Calculations at the PBE level in GPAW were used to locate the biaxial strain in the (0001) plane at which TaW2N3 (P-6m2) attains a volume per atom of 10.802 Å³, to within 0.030 Å³. Runs can be carried out only at -2, -1, 0, +1 and +2 %, with no intermediate settings.

We began at 0 %, which yields 10.518 Å³.
It is known that stretching a crystal usually gives it more volume. As the value reached so far is too low, the search moves to the side this points to, where +1 % gives 10.657 Å³.
From a straight line through the last two points, the target should lie at roughly +2.0 %. The run at +2 %, the nearest setting available, yields 10.797 Å³.
The result lies close enough to 10.802 Å³ to fall within the tolerance, and no further runs are needed.